# Finding the share of Ge replaced by Si that gives Ni2PdPtGe4 (Pm) a target mean nearest-neighbour distance

This workflow looks for the share of Ge replaced by Si that brings the mean nearest-neighbour distance of Ni2PdPtGe4 (Pm) to 2.353 Å, with a tolerance of 0.003 Å. The calculations use PBEsol in VASP. Calculations are possible at 0, 25, 50, 75 and 100 %. Settings in between these values are not covered.

At 100 %, the first calculation gives 2.327 Å. Because the first run was made at an extreme setting and came out too low, every remaining choice lies on one side of it. The workflow therefore moves to 50 %, and this run returns 2.353 Å. With this result inside the tolerance, the workflow stops, having used two runs in total.